Among 12 crystals that contain tin, one with a band gap of 5.51 eV, within 0.20 eV, was to be found. Candidates were calculated one at a time with HSE06@PBE in GPAW 26.7.0. The calculations were done on structures that had previously been relaxed with r2SCAN.

The following table lists the mean atomic mass of each candidate, as already known:

```
candidate      structure  mean atomic mass (u)
SiGeSnO6              Cc                  35.0
Sr2HfSnO6         P4/mcc                  56.8
KYSn2O6           P4/mmm                  46.1
HfSi2Ge4SnO16         Cm                  37.5
ZrSnPb2O6         P4/mmm                  72.0
K2SnPbF6          P4/mmm                  51.8
Sn2SeS3             R-3m                  68.8
CdSnO2            P2_1/m                  65.8
SrAl2SnO6          I-42m                  35.6
RbKSnI6               Pc                 111.6
Si2GeSnO8             C2                  31.3
Zn2SnTe2Se            Cm                  97.3
```

The candidates were chosen with the help of earlier results for crystals that contain tin, in which a higher mean atomic mass mostly goes together with a smaller band gap.

1. First, CdSnO2 was calculated, with a result of 1.16 eV.
2. Too low, so the search moved to a lower mean atomic mass, choosing Si2GeSnO8 at 31.3 u. It gave 5.34 eV.

With this value the target of 5.51 eV is reached within the tolerance, and this crystal was taken as the answer after two runs.